## A target minimum optical phonon frequency among crystals that contain silicon

We look for a minimum optical phonon frequency of 66.73 cm⁻¹, within 4.00 cm⁻¹, among 10 crystals that contain silicon. The candidates are calculated one after the other with MACE-MPA-0, run in MACE 0.3.16.

We start from values found in earlier calculations. The following table gives the bulk modulus for each candidate.

```
candidate   structure  bulk modulus (GPa)
BaSiO3           Amm2               81.58
Zr2SiPb        Pmn2_1               83.38
SiSn3O8          Immm              188.39
Al7Si7Ge2        P3m1               57.33
YAlFe3Si     P6_3/mmc              122.76
Ca6AuSiN2       Fm-3m               55.58
Ti2NiMoSi4         Pm              139.15
Si7Ge3            R3m               82.55
Mg4HfSiO8        C2/m              145.91
HfTaNbSi6          P2              211.73
```

We can make use of earlier results for crystals that contain silicon. In those, the bulk modulus and the minimum optical phonon frequency mostly rise together, so a higher bulk modulus points to a higher minimum optical phonon frequency.

The search opens with SiSn3O8, whose minimum optical phonon frequency turns out to be 102.73 cm⁻¹.

We are above the target, so the next crystal should have a lower bulk modulus. Ti2NiMoSi4 fits, with 139.15 GPa, and gives 128.49 cm⁻¹.

The result for Ti2NiMoSi4 moved away from the target, against the rule of thumb. So the bulk modulus is not all that matters. The search goes on. We are above the target, so the next crystal should have a lower bulk modulus. Ca6AuSiN2 fits, with 55.58 GPa, and gives 16.95 cm⁻¹.

Following the straight line through the last two results leads to a bulk modulus near 92.88 GPa. The best match left is Zr2SiPb, at 83.38 GPa. Its value is 62.33 cm⁻¹.

The result falls short of the target. So we look for a higher bulk modulus and take YAlFe3Si, with 122.76 GPa. Its result is 68.63 cm⁻¹.

That value is near enough to the target, and we stop here with this crystal.